Adjusting the biaxial strain in the (0001) plane to obtain a chosen volume per atom for LiNiO2 (R-3m)

To find the biaxial strain in the (0001) plane at which LiNiO2 (R-3m) has a volume per atom of 8.591 Å³, within 0.020 Å³, a series of PET-OMat-S calculations was run in UPET 0.3.1. Only the settings -1.5, -0.75, 0, +0.75 and +1.5 % were available for the runs.

We start at 0 %, where the calculation yields 8.674 Å³. At this point the result is too high. It is known that stretching a crystal usually gives it more volume. This points the search toward −0.75 %, where the value is 8.579 Å³. This is within the tolerance of the target, so the search ends here.